Matching a wanted minimum direct gap within a set of crystals that contain aluminium

This brief records a search among 10 crystals that contain aluminium for a minimum direct gap of 1.2 eV (tolerance 0.1 eV). Each candidate is calculated in turn with ABINIT 10.8.3 at the PBEsol level.

Values of the formation energy, known from earlier calculations, are listed for all candidates below.

| candidate | structure | formation energy (eV/atom) |
|---|---|---|
| Al3Ga2InP6 | Cm | −0.44 |
| ScAl2InO6 | R3 | −2.82 |
| Y2AlInN4 | P-4m2 | −1.05 |
| AlInAsP | Pmn2_1 | −0.34 |
| AlB3P2N2 | P3m1 | −0.52 |
| YScAl2O6 | Imm2 | −3.35 |
| AlBP2 | P3m1 | −0.20 |
| Al2GaSb3 | Imm2 | −0.12 |
| La2ScAlO6 | I4/m | −3.49 |
| LiAlO2 | P4_12_12 | −2.76 |

For crystals that contain aluminium, previous results indicate that the minimum direct gap is mostly smaller where the formation energy is higher. The choice of candidates is guided accordingly. LiAlO2 is calculated first. Its minimum direct gap is 4.6 eV. The last value being too high, Al2GaSb3 follows, with a higher formation energy of −0.12 eV/atom. It returns 0.9 eV. A linear estimate places the target at a formation energy of about −0.33 eV/atom. The closest remaining choice, AlInAsP with −0.34 eV/atom, returns 1.2 eV. With this result inside the tolerance, the crystal is identified and the search stops.